Finding the pressure that gives Ga2O3 (C2/m) its desired maximum zone-centre phonon frequency without LO shift

Calculations with PBE, performed in VASP 6.6.1, are used to locate the pressure at which Ga2O3 (C2/m) has a maximum zone-centre phonon frequency without LO shift of 713 cm⁻¹, within 2 cm⁻¹. Calculations are available only at the following settings: 0, 1.5, 3 and 6 GPa.

An initial run is made at 0 GPa, and it gives 706 cm⁻¹. Since the first run already used an extreme setting and its result came out too low, there was no choice about the direction of the next step. That step was 1.5 GPa, with a result of 714 cm⁻¹. The result falls within the tolerance, which concludes the search. If the value is interpolated between runs, 713 cm⁻¹ itself corresponds to roughly 1.31 GPa.